## Band gap of AlCuO2 (P6_3/mmc) as a function of pressure

The question is which pressure brings the band gap of AlCuO2 (P6_3/mmc) to 2.007 eV, within 0.020 eV. It is answered with PBE in Quantum ESPRESSO 7.5. The crystal structures were relaxed with PBEsol before these calculations. Values are available at 0, 4, 8 and 12 GPa. Other settings have no entries.

At 0 GPa, the first run gives 1.977 eV.
The first result, from an end setting, was too low. Settings on one side are all that is left. We try 4 GPa next. The result is 2.055 eV.
No available setting works. 0 GPa gives a result on one side of 2.007 eV and 4 GPa on the other. They are neighbours. Both miss the tolerance. The nearest result is 1.977 eV, from 0 GPa. Interpolating between the two gives about 1.5 GPa.